# LaMnGa2 (P4/mmm): determination of the biaxial strain in the (001) plane that yields a specified maximum atomic spin moment

The target is a maximum atomic spin moment of 3.793 μB ± 0.004 μB for LaMnGa2 (P4/mmm). The biaxial strain in the (001) plane is varied, and each setting is evaluated with r2SCAN in VASP 6.6.1. Prior to these calculations, the structures had been relaxed using PBEsol. Runs can be carried out at -2.4, -1.2, 0, +1.2 and +2.4 % and at no other settings.

The first setting tested was -1.2 %, giving 3.710 μB. The value falls short of the target, and with a single point the direction of change is unknown. A second calculation at 0 % gave 3.726 μB. This moved towards the target without reaching it. Continuing in the same direction, +1.2 % gave 3.754 μB. A linear estimate from the last two results places the target near +2.9 %. The closest available setting is +2.4 %, which gave 3.790 μB. This lies within the tolerance, and the search was completed.